### The lattice parameter a of crystals of the NiAs type: a screening study

The task is to find, among 12 crystals of the NiAs type, a crystal with a lattice parameter a of 2.9701 Å, within 0.0500 Å. Candidates are calculated one at a time with WC in SIESTA 5.4.2. The candidates and their known mean atomic mass are as follows.

| candidate | mean atomic mass (u) |
|---|---|
| InAu | 155.9 |
| TaAs | 127.9 |
| GaN | 41.9 |
| MoN | 55.0 |
| TiAs | 61.4 |
| HgTe | 164.1 |
| HfSi | 103.3 |
| ZrSi | 59.7 |
| SrO | 51.8 |
| CuBi | 136.3 |
| MnBi | 132.0 |
| MgTe | 76.0 |

In earlier results for crystals of the NiAs type, the lattice parameter a is mostly larger when the mean atomic mass is higher. This relation is used to select the next candidate.

1. The first candidate is TaAs, with a calculated lattice parameter a of 3.3621 Å.
2. With the result too high, the search turns to a lower mean atomic mass. MgTe, with 76.0 u, gives 4.2195 Å.
3. The result for MgTe moved away from the target, contrary to the working rule, so the mean atomic mass does not determine the outcome alone. The search continues. Since the value exceeds the target, a crystal with a lower mean atomic mass is chosen next. This is GaN, at 41.9 u, which gives 2.9933 Å.

This lies inside the tolerance, which identifies this crystal as the one sought.